This entry identifies which of 15 crystals that contain indium has a bulk modulus of 58.6 GPa, within 6.0 GPa. It calculates the bulk modulus for one candidate at a time with PET-OMAD-S in UPET.

The table below lists the mean nearest-neighbour distance for each candidate, taken from earlier calculations.

```
candidate	structure	mean nearest-neighbour distance (Å)
InAsO4	I4_1/a	1.82
GaIn3Sb4	P-43m	2.73
Ga2InSbN2	P3m1	2.13
In3SbTe5Se	Cm	2.86
LiIn2Ru	Heusler	2.78
In4Cu2AsPSe4	C222	2.48
In2HgTe4	I-42m	2.82
AlIn2Sb3	P3m1	2.74
ZrIn3N4	Pm-3m	2.33
GaInSb2N4	R3m	2.10
Al2InSbP2	P3m1	2.47
In6AsPN4	P3m1	2.24
YScInN3	Cmmm	2.25
Sc4AlInN6	Cmmm	2.16
GaInBAs3	P3m1	2.30
```

Earlier results for crystals that contain indium show that those with a larger mean nearest-neighbour distance mostly have a lower bulk modulus. This guides the choice of candidates. In2HgTe4 comes first and gives 27.6 GPa. The result falls short of the target. The search moves to a smaller mean nearest-neighbour distance and takes GaIn3Sb4 (2.73 Å), which gives 42.3 GPa. That is too low, so the next candidate has a smaller mean nearest-neighbour distance: In4Cu2AsPSe4, with a mean nearest-neighbour distance of 2.48 Å. It gives 59.4 GPa. The search ends here, after three runs, with this crystal as the answer.